I search 11 crystals of space group P3m1 that contain carbon for an elastic constant C12 of 78.19 GPa, within 3.00 GPa, calculating each candidate in turn with PET-OMat-S in UPET 0.3.1. Earlier calculations provide the formation energy for all candidates, as follows.

```
candidate    formation energy (eV/atom)
V4MoAs4C                        -0.3028
Ti8Al2C3N3                      -1.1686
Si5Pb3C4                         0.7333
Zr2TaSiC2                       -0.7885
HfNbMo2C2                       -0.3925
Si3PbC4                          0.3698
ZrNb5CN5                        -1.0564
Ti2TaSiC4                       -0.1114
Ti3Al2Mo3C4                     -0.5084
Zr2VCN2                         -1.2822
ZrHfCN                          -1.2714
```

In earlier results for crystals of space group P3m1 that contain carbon, the elastic constant C12 mostly went down when the formation energy went up. This guides the search.

The search begins with ZrHfCN. Its elastic constant C12 is 132.34 GPa. That is too high, so I take a crystal with a higher formation energy next: V4MoAs4C, whose formation energy is -0.3028 eV/atom. It gives 83.73 GPa. A linear estimate from the last two results gives a formation energy of roughly -0.1924 eV/atom. The closest remaining candidate is Ti2TaSiC4 (-0.1114 eV/atom), which yields 124.69 GPa. The result for Ti2TaSiC4 moved away from the target, against the rule of thumb, so the formation energy is not all that counts. I continue the search. A value that is too high calls for a higher formation energy, so Si5Pb3C4, whose formation energy is 0.7333 eV/atom, is calculated next, giving 44.09 GPa. Drawing a straight line through the last two points, I expect the target near a formation energy of 0.3759 eV/atom. I take Si3PbC4, at 0.3698 eV/atom the nearest one left, and get 77.76 GPa. This crystal meets the target, and I end the search.